**Selecting one of the films that contain germanium by its electron affinity**

Among 11 films that contain germanium, the aim is to find one whose electron affinity is 3.46 eV, within 0.06 eV. Each candidate is calculated in turn with r2SCAN using the unnamed plane-wave code. Structural relaxation was done beforehand with PBEsol, a different method from that of the calculations themselves. For each candidate, the band gap is already known from earlier calculations:

| candidate | crystal structure | film | band gap (eV) |
|---|---|---|---|
| Si5Ge4C(100) | Imm2 | 3.7 Å | 0.843 |
| Ge3Sn(110) | C2/m | 8.0 Å, H-capped | 1.380 |
| ZnBeGeSnP4(100) | I-4 | 8.1 Å | 0.888 |
| ZnGeO3(11-20) | R-3 | 10.0 Å | 2.445 |
| SiGeSn2(11-20) | R3m | 6.4 Å, H-capped | 1.331 |
| Ge3Pb(11-20) | P3m1 | 4.2 Å | 0.539 |
| Si4Ge3SnC2(010) | Cm | 3.6 Å | 1.037 |
| Si3GeSnC3(11-20) | R3m | 6.7 Å | 0.402 |
| HfGeO4(001) | I4_1/a | 10.5 Å | 4.426 |
| Si3GeC(010) | Cm | 7.1 Å | 0.147 |
| SiGeSn(11-20) | P3m1 | 6.2 Å, H-capped | 1.604 |

In earlier results for films that contain germanium, band gap and electron affinity have mostly moved in opposite directions, a larger band gap going with a smaller electron affinity. This helps decide which candidate to try.

The search starts with SiGeSn(11-20), whose electron affinity comes out as 3.23 eV. That is too low, so a crystal with a smaller band gap comes next: SiGeSn2(11-20), whose band gap is 1.331 eV. It gives 3.55 eV. Joining the last two results with a straight line points to a band gap of roughly 1.408 eV. Of those left, Ge3Sn(110), at 1.380 eV, is nearest. It gives 3.49 eV. With this result the target is met, and the search among the crystals is complete.